For GaSb (zinc blende), we are looking for the strain along [111] under uniaxial stress that gives a maximum zone-centre phonon frequency without LO shift of 229.2 cm⁻¹ within 0.5 cm⁻¹. Each run is an LDA calculation in GPAW 26.7.0. Only -3, -1.5, 0, +1.5 and +3 % are open to us as settings for the runs.

We started at -1.5 % and got 233.4 cm⁻¹. Too high so far. To see which way the value moves, we ran a second point at -3 % and got 233.9 cm⁻¹. That step went the wrong way, so we crossed to the other side, at 0 %. It gives 228.9 cm⁻¹. That result falls inside the tolerance, which completes the search. Between the runs, the value would hit exactly 229.2 cm⁻¹ at roughly -0.10 %, going by interpolation.